We run Quantum ESPRESSO with PBE at several values of the biaxial strain in the (001) plane until the strain normal to the plane of Mg2SO (P4/mmm) lies within 0.1 % of 0.6 %. The setup permits runs at -1, -0.5, +0.5 and +1 %. No intermediate or further settings enter the calculation.

The first run, at +0.5 %, gives -0.3 %. So far the value is too low. We know that a crystal that is stretched in a plane usually gets thinner across it. The next run therefore uses -1 % and returns 0.6 %. With this result inside the tolerance around the target of 0.6 %, the search concludes after two runs.